We searched for the pressure that brought the Young's modulus of Ge (P6_3/mmc) to 125.21 GPa, to within 1.00 GPa, using PBEsol calculations in VASP. Only a fixed set of settings was available for the simulations: 0, 1.5, 3 and 6 GPa.

Starting at 1.5 GPa, the calculation returned 117.56 GPa. That was too low, and a single run could not show which way to go, so a second run followed at 6 GPa. It gave 127.76 GPa. The target was bracketed by 1.5 GPa and 6 GPa. A run at 3 GPa, in between, gave 122.19 GPa. The target of 125.21 GPa lay between the results for 3 GPa and 6 GPa, two neighbouring settings, but neither came within the tolerance. The closer of the two was 6 GPa, at 127.76 GPa. A straight line between the two results reached the target at about 4.6 GPa.